# Screening of crystals of space group R32 for a target minimum direct gap

Among 13 crystals of space group R32, a crystal with a minimum direct gap of 6.3 eV, within 0.2 eV, was sought. The minimum direct gap was calculated for one candidate at a time with PBE in GPAW. Structural relaxation was carried out beforehand with PBEsol. The following table lists the known mean atomic mass of each candidate.

| candidate | mean atomic mass (u) |
|---|---|
| RbBe2BO3F2 | 22.3 |
| AlInO3 | 38.0 |
| KBe2BO3F2 | 17.1 |
| SnPbBi2O6 | 84.0 |
| ScGaO3 | 32.5 |
| BaHfAl2O6 | 46.6 |
| LaYSc2O6 | 41.4 |
| LuAl2BO6 | 33.6 |
| BaZrAl2O6 | 37.9 |
| ScInO3 | 41.6 |
| YAlSe3 | 70.6 |
| AlIn3O6 | 46.7 |
| BaAl2SnO6 | 40.6 |

Among crystals of space group R32, a higher mean atomic mass has mostly gone with a smaller minimum direct gap in earlier results, and the selection was made accordingly.

1. The calculation for AlIn3O6, taken first, yields 1.9 eV.
2. Since the value falls short of the target, KBe2BO3F2 was taken next because of its lower mean atomic mass of 17.1 u. The result is 6.3 eV.

This crystal meets the criterion, and the search stops here.